We look for a crystal among 10 crystals of three elements with an effective hole mass of 0.258 mₑ. A deviation of up to 0.050 mₑ is accepted. Each candidate is calculated separately with Quantum ESPRESSO at the PBEsol level. The table below shows the minimum direct gap for each candidate. These values come from earlier calculations.

```
candidate        minimum direct gap (eV)
Y5GaN6 (P-6m2)                      0.98
K5ICl4 (R-3m)                       3.53
Zn5TeSe4 (Imm2)                     0.88
Ga4N3F3 (C2)                        1.41
CsSrCl3 (Cmcm)                      5.31
Mg3CdTe4 (Cm)                       1.75
Ba2RuH6 (Fm-3m)                     2.04
MgZrO3 (Pnma)                       4.04
ZnGa2S4 (I-4)                       2.34
AlIn4P5 (I-4m2)                     0.95
```

For crystals of three elements, earlier results link minimum direct gap and effective hole mass. A larger minimum direct gap usually means a larger effective hole mass. The choice follows that link.

We start with Ga4N3F3. The result is 1.226 mₑ. Too high. We move to a smaller minimum direct gap and try AlIn4P5 (0.95 eV). The result is 0.173 mₑ. A straight line through the last two points hits the target near a minimum direct gap of 0.99 eV. The best remaining match is Y5GaN6, at 0.98 eV. Its result is 0.306 mₑ. This is the crystal the search was after. It took three runs to find it.